The task: find the strain along [110] under uniaxial stress at which Sc2AlGaN4 (I-4) has a minimum direct gap of 2.82 eV, within 0.01 eV. We calculate with PBEsol in VASP 6.6.1. We treat the settings as a discrete list: -3, -1.5, 0, +1.5 and +3 %. A run at any value outside this list is not possible.

Our first setting is +3 %. It gives 2.88 eV. Our first choice is the setting at one end of the range, and the result is too high. Only one side is left to search. We continue with +1.5 %, which gives 2.86 eV. A straight line through the last two runs reaches the target at about -1.5 %. The nearest available setting is -1.5 %, which gives 2.76 eV. If we draw a straight line through the last two results, it hits the target near +0.3 %. At 0 %, the nearest setting, we obtain 2.82 eV. This hits the target. The answer is 0 %, with 2.82 eV.